The question was at which strain along [110] under uniaxial stress the volume per atom of Ti3AlN (Pm-3m) would reach 14.343 Å³, within 0.010 Å³, and we answered it with RPBE calculations in SIESTA 5.4.2. Only the settings -3, -1.5, 0, +1.5 and +3 % are admissible for the calculations.

To begin with we ran at 0 %, and the result was 14.391 Å³.

Since stretching a crystal usually gives it more volume, and our value was too high, we went to -1.5 % next. It came out at 14.346 Å³. So we had hit the target within the tolerance and stopped.